Using MACE-MPA-0 in MACE 0.3.16, we look for a crystal with an elastic constant C33 of 134.5 GPa, within 8.0 GPa, among 17 crystals that contain oxygen. The candidates are calculated one by one. We start from the formation energy of each candidate, which earlier calculations provide. The values are collected below.

```
candidate,structure,formation energy (eV/atom)
BaSrTaSnO6,P4/mmm,-2.6925
Zn2Cd2SO3,P4/mmm,-0.9794
Ti2GeSnO6,P4/mmm,-2.2066
NaLaZr2O6,P4/mmm,-3.2548
MgHgC2O6,R-3,-1.6634
RbAg3O2,P-3m1,-0.4630
Sr2Li2Mg2O5,P-3m1,-2.4555
InPbO2,P4/mmm,-0.9999
TiCdSO2,P4/mmm,-1.8036
Mg2ZrTiO6,R3,-3.1586
LaY3B4O12,R32,-3.2453
TiTaO4,I-4m2,-3.0424
KZn4PO3,P-6m2,-1.0316
TiPbSeO2,P4/mmm,-1.6822
HfTiNb2O8,I-42m,-2.9465
LuAl2BO6,R32,-2.8082
LuYO3,R-3c,-3.6156
```

We pick candidates with one trend in mind. In earlier results for crystals that contain oxygen, a higher formation energy mostly came with a lower elastic constant C33.

For LuAl2BO6, our first candidate, the calculation gives 283.2 GPa.

Since we are above the target, we move to a higher formation energy and try InPbO2, with a formation energy of −0.9999 eV/atom. This gives 129.8 GPa.

This lies within the tolerance of the target, so we have found our crystal.